Finding a crystal with a chosen band gap among crystals of two elements

Consider 15 crystals of two elements. Using r2SCAN+rVV10 in the unnamed code, we calculate the band gap candidate by candidate until one reaches 2.56 eV within 0.30 eV. Each candidate is listed below together with its mean atomic mass, which is known beforehand.

| candidate | mean atomic mass (u) |
|---|---|
| KF (Pm-3m) | 29 |
| SrO (zinc blende) | 52 |
| LiCl (zinc blende) | 21 |
| MgS (zinc blende) | 28 |
| BaF2 (Pnma) | 58 |
| AlAs (zinc blende) | 51 |
| TaS2 (CdI2 type) | 82 |
| WSi2 (I4/mmm) | 80 |
| ZrBr3 (P6_3/mcm) | 83 |
| Al2O3 (R-3) | 20 |
| SrO (rock salt) | 52 |
| Ta2Si (I4/mcm) | 130 |
| Ta2O5 (Pbam) | 63 |
| NiTe2 (P-3m1) | 105 |
| PbO2 (CdI2 type) | 80 |

For crystals of two elements, earlier results indicate that mean atomic mass and band gap mostly run against each other. A higher mean atomic mass tends to mean a smaller value of band gap, and we let this steer the search. The first candidate is SrO (rock salt), and its band gap comes out as 3.75 eV. The value lies above the target, so the next candidate should have a higher mean atomic mass. We take Ta2O5, with 63 u, and obtain 2.68 eV. The result meets the condition, so this is the crystal sought, found after two runs.